At which biaxial strain in the (001) plane does Ta2NbSi6 (C222) attain a volume per atom of 14.721 Å³ (tolerance 0.070 Å³)? This is addressed with PBEsol calculations performed in Quantum ESPRESSO 7.5. Calculations are available only at the following settings: -3, -1.5, 0, +1.5 and +3 %.

The search starts at 0 %, giving 14.312 Å³.

The current value is too low. Since stretching a crystal usually gives it more volume, the next run uses +1.5 % and gives 14.672 Å³.

The target of 14.721 Å³ is thus reached within tolerance after two runs.